At which biaxial strain in its plane does the minimum direct gap of HfSeS (single layer) come to 1.20 eV, within 0.02 eV? I tried to answer this with r2SCAN calculations in GPAW 26.7.0. The settings available to me were limited to -1, 0, +1 and +2 %.

At +1 %, the result is 1.33 eV.

The value is above the target. With only one point I cannot yet tell the direction, so my second run is at +2 %, giving 1.45 eV.

By a straight line through the last two points, the target should lie around −0.1 %. At 0 %, the nearest setting, the result is 1.20 eV.

That is close enough to the target of 1.20 eV, so the search ends after three runs.

The following table collects each of the runs mentioned so far, from first to last.

```
strain (%)  minimum direct gap (eV)
1                              1.33
2                              1.45
0                              1.20
```